**Adjusting the strain along [110] under uniaxial stress to obtain a given uniaxial stress in CdSe (zinc blende)**

I looked for the strain along [110] under uniaxial stress at which the uniaxial stress of CdSe (zinc blende) reaches 1.301 GPa, within 0.100 GPa, by calculating it with N12 in VASP. Only -3, -1.5, +1.5 and +3 % can be used as settings.

A first run at -3 % results in -1.462 GPa.
The value so far is too low. Since more stretching needs more tensile stress, I moved to +1.5 %, which gave 0.693 GPa.
A straight line through the last two runs reaches the target at about +2.8 %. The nearest available setting is +3 %, which gives 1.357 GPa.
The value is within the tolerance, so the search was complete after three runs.